At which pressure does the lattice parameter c of YAlN2 (P3m1) come to 5.3932 Å? The tolerance is 0.0030 Å. To answer this, I ran PBEsol calculations in CP2K 2026.2. The calculations can only be done at 0, 1.5, 3 and 6 GPa.

The first run, at 0 GPa, gives 5.4498 Å. So far the result is too high. Since pressure usually shortens the lattice parameters, the next setting should be 1.5 GPa. The run with 1.5 GPa gives 5.4342 Å.

A linear estimate from the last two runs puts the target near 5.4 GPa. The closest setting I can use is 6 GPa. The result there is 5.3927 Å. The target of 5.3932 Å is met within the tolerance. The search took three runs.